Setting the mean nearest-neighbour distance of CoPdPt2Si2Ge2 (I4mm) by biaxial strain in the (001) plane

Which biaxial strain in the (001) plane gives CoPdPt2Si2Ge2 (I4mm) a mean nearest-neighbour distance of 2.408 Å? A deviation of up to 0.001 Å is accepted. The mean nearest-neighbour distance is calculated with PET-OMAD-S in UPET 0.3.1. Only 0, +0.5, +1 and +1.5 % are open to calculation.

The first run, at +1.5 %, gives 2.401 Å. The result is too low, and the first run sat at the edge of the range. So only one direction is left. Running +1 % gives 2.408 Å. This meets the target, 2.408 Å, within the tolerance. The search took two runs.